Finding the pressure that gives NaAuC2N2 (R-3) a chosen lattice parameter c

The question here is which pressure sets the lattice parameter c of NaAuC2N2 (R-3) to 25.42 Å, within 0.01 Å, and we answer it with PBEsol calculations in VASP. Calculations are possible at 0, 2.5, 5 and 7.5 GPa and at no intermediate or further settings.

The search begins at 2.5 GPa, where the result is 25.66 Å.

The current result is too high. It is known that pressure usually shortens the lattice parameters. The search accordingly steps to 7.5 GPa, where the value becomes 25.43 Å.

With this value inside the tolerance, no further run is needed.